To find the pressure that brings the minimum direct gap of PbTe (rock salt) to 0.89 eV within 0.01 eV, a series of r2SCAN calculations was run in GPAW 26.7.0. Calculations are, however, available only at 0, 1.5, 3 and 6 GPa, so the answer must be drawn from these settings alone.

The calculation at 0 GPa returns 1.04 eV. At the extreme setting tried first, the value came out too high. This leaves only the settings on one side of it, and of these 3 GPa is the next to be tried, yielding 0.89 eV. The target of 0.89 eV is thereby met to within the tolerance, and the search stops here.